The target is a band gap of 1.348 eV, with a tolerance of 0.200 eV. There are 14 crystals of space group R3 to choose from. Each band gap comes from an r2SCAN+rVV10 calculation in VASP 6.6.1. The crystal structures were relaxed with r2SCAN before these calculations.

Each candidate has a known mean atomic mass. These values are listed here.

| candidate | mean atomic mass (u) |
|---|---|
| KLiNb2O6 | 32.78 |
| Al3GaO6 | 24.67 |
| KLiTaNbO6 | 41.59 |
| V2IrRuO6 | 49.12 |
| Ta3MoO6 | 73.48 |
| TiV2RuO6 | 34.68 |
| LaSc2TiO6 | 37.27 |
| Ni3PtSi4 | 60.44 |
| AlGa3O6 | 33.21 |
| Sc2GaInO6 | 37.04 |
| Al3InO6 | 29.18 |
| NaTi2BiO6 | 42.37 |
| Sc3GaO6 | 30.06 |
| Ti2FeNiO6 | 30.63 |

For crystals of space group R3, earlier data link mean atomic mass and band gap in opposite directions. A higher mean atomic mass mostly comes with a smaller band gap. The search follows this link.

First, KLiTaNbO6 is calculated. It gives 3.280 eV.

This is too high. So a crystal with a higher mean atomic mass is next: V2IrRuO6, with 49.12 u. It gives 0.000 eV.

The linear estimate for the mean atomic mass is about 46.03 u. Of the remaining crystals, NaTi2BiO6 is closest, at 42.37 u. The value is 3.106 eV.

Result: none found. The mean atomic mass sought lies between 42.37 u and 49.12 u, judging by the search rule and the data gathered. Every candidate inside that window has already been tried. The best result belongs to V2IrRuO6, at 0.000 eV.